The question in this section is which of 13 crystals of space group P-6m2 has a formation energy of -0.980 eV/atom, to within 0.080 eV/atom. The formation energy was calculated one candidate at a time with PBEsol in the unnamed code. Values of the mean nearest-neighbour distance from earlier calculations are available for all the candidates and are listed in the table.

<table>
<tr><th>candidate</th><th>mean nearest-neighbour distance (Å)</th></tr>
<tr><td>Ru6WMo</td><td>2.67</td></tr>
<tr><td>LiIn2TlC2</td><td>2.21</td></tr>
<tr><td>Cu2SnSb</td><td>2.60</td></tr>
<tr><td>ZrTiN2</td><td>2.17</td></tr>
<tr><td>Zr3NbN4</td><td>2.24</td></tr>
<tr><td>InAu2Sb</td><td>2.80</td></tr>
<tr><td>Nb4SeS3</td><td>2.51</td></tr>
<tr><td>InSbS2</td><td>2.69</td></tr>
<tr><td>CaMg14Zr</td><td>3.13</td></tr>
<tr><td>Zr3MoN4</td><td>2.22</td></tr>
<tr><td>HfGeO4</td><td>1.78</td></tr>
<tr><td>ZrHfFe4</td><td>2.57</td></tr>
<tr><td>CaMg14Ta</td><td>3.06</td></tr>
</table>

Earlier results for crystals of space group P-6m2 show that those with a larger mean nearest-neighbour distance mostly have a higher formation energy, and this was used to guide the choice of candidates. I began with Zr3NbN4, which gives -1.723 eV/atom. The value is below the target, so the next candidate has a larger mean nearest-neighbour distance. This is ZrHfFe4 (2.57 Å), which gives -0.326 eV/atom. A linear estimate based on the last two results suggests a mean nearest-neighbour distance of about 2.42 Å. Of the remaining crystals, Nb4SeS3 (2.51 Å) lies nearest to this, and its result is -1.000 eV/atom. As this falls within the tolerance, this crystal is the one sought, and no further crystals were examined.